## A search among films with (010) faces that contain arsenic for a given ionisation energy

Among 11 films with (010) faces that contain arsenic, a crystal is sought whose ionisation energy is 5.54 eV, to within 0.02 eV. For this purpose the ionisation energy is calculated candidate by candidate with LDA using GPAW. From earlier calculations, the mean nearest-neighbour distance is known for each of the candidates. The table below gives these values.

```
candidate         crystal structure    film  mean nearest-neighbour distance (Å)
AlIn3As4(010)                    Cm   4.2 Å                               2.4805
AlGa4As5(010)                    Cm   8.0 Å                               2.4222
GaAlAs2(010)                     Cm   9.9 Å                               2.4179
AlIn2As2P(010)                   Cm   4.1 Å                               2.3985
AlGa2In2As5(010)                 Cm   4.1 Å                               2.4259
Ga3AlAs4(010)                    Cm   6.0 Å                               2.4202
BaZn2As2(010)                  Pnma   4.2 Å                               2.5393
In3As2P(010)                   Imm2  12.7 Å                               2.5425
Al2In2As3P(010)                  Cm   6.1 Å                               2.4363
Ga2InAs3(010)                  Imm2  12.2 Å                               2.4535
Ga3AsP2(010)                   Imm2  11.7 Å                               2.3544
```

For films with (010) faces that contain arsenic, a larger mean nearest-neighbour distance has mostly been found to go with a lower ionisation energy in earlier results, and the choice of the next candidate is guided accordingly. As the first candidate, AlGa2In2As5(010) is taken. Its ionisation energy comes out as 5.43 eV. A crystal with a smaller mean nearest-neighbour distance is needed because the last value is too low. The choice falls on GaAlAs2(010) (mean nearest-neighbour distance 2.4179 Å), which gives 5.48 eV. Since the value falls short of the target, a candidate with a smaller mean nearest-neighbour distance is chosen, namely AlIn2As2P(010) (2.3985 Å). The calculation yields 5.55 eV. This crystal meets the target of 5.54 eV within the tolerance and is thus the one that was sought. The search required three runs.